For Sc2Si2O7 (C2/m) I wanted the biaxial strain in the (001) plane at which the density reaches 3.391 g/cm³, within 0.007 g/cm³. I searched for it with PBEsol calculations in VASP 6.6.1. Runs can be done at -2, -1, 0, +1 and +2 % and at no other setting.

I began with a run at -2 % and got 3.456 g/cm³. The current value is too high. Stretching a crystal usually lowers its density, so I chose -1 % as the next setting. It gave 3.421 g/cm³.

Following a straight line through the last two runs leads to about -0.1 %. The nearest available setting, 0 %, gave 3.387 g/cm³. Since this lies within the tolerance, no further runs were needed. The search took three runs in total.

The table below lists every run described above, in the order in which I made them.

```
strain (%)	density (g/cm³)
-2	3.456
-1	3.421
0	3.387
```